The in-plane stress of TiWO5 (Pmn2_1) is to reach -3.9 GPa, within 0.4 GPa, by choice of the biaxial strain in the (010) plane. Runs use PBEsol in Quantum ESPRESSO 7.5. The settings open to calculation are -1, -0.5, +0.5 and +1 %, and no others.

A first run at +0.5 % yields 1.9 GPa. The value so far is too high. Since more stretching needs more tensile stress, the next run uses -0.5 %, which gives -2.0 GPa. Taking the last two runs as a straight line, the target falls at about -0.99 %. The closest setting available, -1 %, yields -3.9 GPa. The result is within the tolerance, and the search stops.

The runs, in the order in which they were carried out, are as follows.

```
strain (%)  in-plane stress (GPa)
0.5                           1.9
-0.5                         -2.0
-1                           -3.9
```